# Finding the strain along [0001] under uniaxial stress that gives GaAlN2 (P3m1) a chosen birefringence

The aim is to find the strain along [0001] under uniaxial stress that brings the birefringence of GaAlN2 (P3m1) to 0.040, to within 0.002. Calculations use PBEsol in VASP. Any run has to use one of 0, +1, +2 and +3 %.

The first run, at +3 %, gives 0.070. Since the opening run used a limiting setting and its value was too high, only one side is left to try. Running +1 % next gives 0.048.

A straight line through the last two runs reaches the target at about +0.3 %. The nearest available setting is 0 %, which gives 0.040. The target of 0.040 is thus met within the tolerance after three runs.

All runs, in the sequence in which they were carried out, are collected here.

```
strain (%)  birefringence, extraordinary less ordinary index
3                                                      0.070
1                                                      0.048
0                                                      0.040
```